What share of As replaced by Sb brings the lattice parameter b of Ga5InAs3P3 (Pm) to 4.0511 Å, within 0.0100 Å? This was settled by calculations with PBEsol, using VASP. No runs can be made at settings other than 0, 33.3, 66.7 and 100 %.

The first run, at 0 %, gave 3.9754 Å. Since the first run already used an extreme setting and its value came out too low, the search could only continue in one direction. The next run was made at 66.7 %, which gave 4.0792 Å. From a straight line through the last two runs, the target is expected at about 49 %. The closest available setting is 33.3 %, and it gave 4.0286 Å. The target of 4.0511 Å could not be met within the tolerance. It falls between the results for 33.3 % and 66.7 %, two neighbouring settings, and of these 33.3 % is closer, with 4.0286 Å. Interpolating linearly between the two results places the target at about 48 %.

Below, each of the runs is listed in the order in which it was done.

| share replaced (%) | b (Å) |
|---|---|
| 0 | 3.9754 |
| 66.7 | 4.0792 |
| 33.3 | 4.0286 |